This entry tracks a search for the strain along [001] under uniaxial stress that brings the mean nearest-neighbour distance of Mo3P (I-42m) to 2.4494 Å, within 0.0007 Å, using PBEsol calculations in the unnamed code. Bear in mind that we can only look at -2.25, -1.5, -0.75 and 0 %, since those are the settings for which runs can be done here.

At 0 %, the starting point, the result is 2.4525 Å. The value so far is too high. Since stretching a crystal usually moves its atoms apart, the next setting to try is -1.5 %, which gives 2.4475 Å. A straight line through the last two runs reaches the target at about -0.93 %. The nearest available setting is -0.75 %, which gives 2.4508 Å. Neither -1.5 % nor -0.75 % gives a result within the tolerance, although these two neighbours enclose the target of 2.4494 Å. A straight line between their results reaches the target near -1.07 %. The best available setting is -0.75 %, which gives 2.4508 Å.